At which thickness of a film with (110) faces does the ionisation energy of GaAlSb2 (I-42d) come to 5.580 eV? We accept results within 0.020 eV. The calculations use HISS+SOC in the unnamed code. The crystal structures were relaxed with HSE06 before these calculations. Only the following settings are possible for the runs: 4.3, 8.7, 13 and 17.4 Å.

We begin with a run at 17.4 Å. It gives 5.090 eV. The search started at one end of the range, and the result was too low. That leaves only the settings on one side. I chose 13 Å for the next run. The result was 5.140 eV. The last step helped, but it was too small. The next run is at 8.7 Å, further on. It gives 5.216 eV. The last change was in the right direction. It was not enough, so we go on to 4.3 Å. This gives 5.576 eV. This result is within the tolerance. The search took four runs in total.